Finding the shear strain between [0001] and [11-20] at which MgSe (wurtzite) reaches a target band gap

Calculations with LDA in GPAW are used to locate the shear strain between [0001] and [11-20] at which MgSe (wurtzite) has a band gap of 2.209 eV, within 0.005 eV. Structural relaxation preceded these calculations and was performed with PBEsol. Calculations are available only at 0, +1.8, +3.6 and +5.4 %.

The search starts at +1.8 %, where the result is 2.295 eV. This is too high, and a single run does not show which direction lowers it, so a second run is made at 0 %. It gives 2.312 eV. The direction was wrong, so the setting is changed to +3.6 % on the other side. There the value is 2.258 eV. A linear estimate from the last two runs places the target near +6.9 %. The closest setting that can be used is +5.4 %, and it yields 2.212 eV. At +5.4 %, the value is 2.212 eV, within the tolerance of the target. This completes the search after four runs.